For CsSnI3 (cubic perovskite), the share of I replaced by Cl is changed until the density is 3.41 g/cm³, within 0.04 g/cm³. All runs are done with r2SCAN in VASP 6.6.1. Only the values 0, 33.3, 66.7 and 100 % can be sampled in the calculations.

The starting point is 66.7 %. It gives 3.80 g/cm³.

The value is too high. With one run, the direction is not yet known. A second run at 0 % gives 4.31 g/cm³.

The last step went the wrong way. The next run is at 100 %, on the other side, and gives 3.43 g/cm³.

This meets the target of 3.41 g/cm³ within the tolerance. The search ends.